At which biaxial strain in its plane does the minimum direct gap of GaIn5Se6 (single layer) come to 3.10 eV, within 0.03 eV? We answer this with PBE0@PBE runs in GPAW. The structures come from an earlier relaxation with r2SCAN, a different method from the one used here. The only settings we can calculate are -1.5, -0.75, 0, +0.75 and +1.5 %.

Starting point 0 %. Result: 2.94 eV. That is too low, and one run does not show which way to go. A second run at -1.5 % gives 3.24 eV. From the last two runs a straight line gives roughly -0.80 %. We take -0.75 % as the nearest setting. Result: 3.09 eV. The result falls within the tolerance, and the search ends.